# Setting the volume per atom of ScZnAlO4 (R3m) by adjustment of biaxial strain in the (0001) plane

The objective is a volume per atom of 10.33 Å³ for ScZnAlO4 (R3m), to within 0.02 Å³, by adjusting the biaxial strain in the (0001) plane. Each run is an r2SCAN calculation in the unnamed code. Only the following settings can be evaluated: -3.6, -2.4, -1.2 and 0 %.

The starting point is -2.4 %. The result there is 10.48 Å³. At this stage the result is too high. It is known that stretching a crystal usually gives it more volume. The search therefore moves to -3.6 %, where the value is 10.32 Å³. This satisfies the tolerance, and the search is concluded. For reference, interpolation between the runs gives about -3.53 % as the setting for exactly 10.33 Å³.